The aim is to find, among 14 crystals of space group I4/mmm, one whose density is 8.6 g/cm³ within 0.4 g/cm³. Candidates are done one at a time, with PBEsol in VASP. Known beforehand is the mean atomic mass of every candidate:

| candidate | mean atomic mass (u) |
|---|---|
| CsV2P2 | 59.35 |
| La4Fe3O10 | 51.95 |
| TiAl4Cu | 36.56 |
| BaAg2Se2 | 102.20 |
| Co2W | 100.57 |
| GeO2 | 34.88 |
| CeCo2Si2 | 62.83 |
| ScCu2PS2 | 44.52 |
| BaTa2Bi2O9 | 75.80 |
| Fe2NiPt | 91.37 |
| TiNi | 53.28 |
| CeNi2B2C | 48.52 |
| Mg3Ga | 35.66 |
| Ba2La2MnO6 | 63.95 |

Earlier results for crystals of space group I4/mmm show that a higher mean atomic mass mostly goes with a higher density. This guides the choice among the candidates. ScCu2PS2 goes first and gives 4.2 g/cm³. That is too low. The next candidate has a higher mean atomic mass. It is BaTa2Bi2O9, at 75.80 u, and it gives 9.3 g/cm³. Joining the last two results with a straight line gives a target mean atomic mass of about 71.51 u. Next is Ba2La2MnO6, the closest left at 63.95 u. It gives 6.5 g/cm³. After three runs, the search stops here. The wanted crystal should have a mean atomic mass from 63.95 u to 75.80 u. This follows from the results so far and the search rule. No remaining candidate lies in that window. The closest result was for BaTa2Bi2O9, with 9.3 g/cm³.